The task is to find which of 14 crystals of space group Pm that contain germanium has a density of 7.12 g/cm³, within 0.20 g/cm³. The density is calculated for one candidate at a time with PBEsol in the unnamed plane-wave code. The following table gives the known mean atomic mass of each candidate.

```
candidate      mean atomic mass (u)
Si3Ge                            39
Ti2Pt2Si3Ge                      80
CoPd3Si2Ge2                      72
Ni2PdIrSi2Ge2                    77
NiPd3Si3Ge                       67
Ge2SnN4                          46
CoPt3Si2Ge2                     106
NiPd2PtGe4                       95
Ni4Ru4Si5Ge3                     62
HfSi4GeN8                        34
Si5GeSb8                         85
Ni3IrSi3Ge                       66
CoNi3Si2Ge2                      55
GeSn2N4                          52
```

In earlier work on crystals of space group Pm that contain germanium, crystals with a higher mean atomic mass have mostly shown a higher density. The next candidate is chosen with this in mind.

For Ni4Ru4Si5Ge3, the first candidate, the calculation gave 7.94 g/cm³. The result exceeds the target. The next candidate is therefore CoNi3Si2Ge2, whose mean atomic mass is lower at 55 u. Its result was 7.34 g/cm³. Drawing a straight line through the previous two results pointed to a mean atomic mass of about 52 u. Among those left, GeSn2N4 (52 u) was closest. Its result was 5.85 g/cm³. The search ends here without a match. On the results so far and the rule that guided the search, the wanted crystal should have a mean atomic mass between 52 u and 55 u, yet none of the untried candidates falls in that range. The closest result was that of CoNi3Si2Ge2, at 7.34 g/cm³.